Here there are 12 crystals that contain aluminium, and the goal is the one whose band gap comes to 2.827 eV, within 0.080 eV. Each candidate is calculated separately with LDA, using GPAW.

From earlier calculations we already know the formation energy of each candidate, which is listed here:

| candidate | formation energy (eV/atom) |
|---|---|
| Al2InAsP2 (Imm2) | -0.436 |
| AlIn3B2As6 (Cm) | 0.057 |
| La2ScAlO6 (P4/mmm) | -3.692 |
| YAl3 (Cu3Au type) | -0.475 |
| Al9CuAgIr (P4mm) | -0.152 |
| Al3GaAs3P (Pm) | -0.455 |
| InAlN2 (R-3m) | -0.659 |
| AlAs (zinc blende) | -0.470 |
| AlIn4SbAsP3 (Pm) | -0.195 |
| Al3In3Sb5P (Cm) | -0.151 |
| Al2CuAg (P-6m2) | -0.106 |
| AlPN2 (R3m) | -0.508 |

Among earlier results for crystals that contain aluminium, those with a higher formation energy mostly have a smaller band gap, so that is what guides the choice here. The first candidate is Al2InAsP2, with a band gap of 1.236 eV. The value is too low. The next choice is therefore La2ScAlO6, which has a lower formation energy of -3.692 eV/atom, and its result is 2.865 eV. That matches the target of 2.827 eV, so this is the crystal the search was after.